A crystal is sought among 15 crystals of space group P6_3/mmc whose volume per atom lies within 0.6 Å³ of 24.5 Å³. The candidates are calculated in turn with optB88-vdW, run in CP2K 2026.2.

The following table gives the known mean atomic mass of every candidate.

| candidate | mean atomic mass (u) |
|---|---|
| GaInSe3 | 84.3 |
| AlCuO2 | 30.6 |
| Ti3AlC2 | 32.4 |
| PtS2 | 86.4 |
| Mg3Au | 67.5 |
| GaP | 50.3 |
| NaAuTe | 115.9 |
| Li2CuP | 27.1 |
| CaGa2 | 59.8 |
| Ti3AlGe2 | 52.6 |
| CaIn2 | 89.9 |
| LiTaSe2 | 86.5 |
| Ge | 72.6 |
| Ti3AlSi2 | 37.8 |
| YOs2 | 156.5 |

Earlier results for crystals of space group P6_3/mmc show that those with a higher mean atomic mass mostly have a larger volume per atom. This guides the choice of candidates.

The calculation for Ti3AlSi2, the first candidate, gives a volume per atom of 17.5 Å³.

The last value is too low. Choosing a higher mean atomic mass leads to GaInSe3, with a mean atomic mass of 84.3 u, which gives 26.2 Å³.

The last two points, taken on a straight line, give about 75.2 u as the mean atomic mass for the target. The nearest remaining crystal is Ge, at 72.6 u, and it yields 24.2 Å³.

The search ends here after three runs: this crystal meets the target.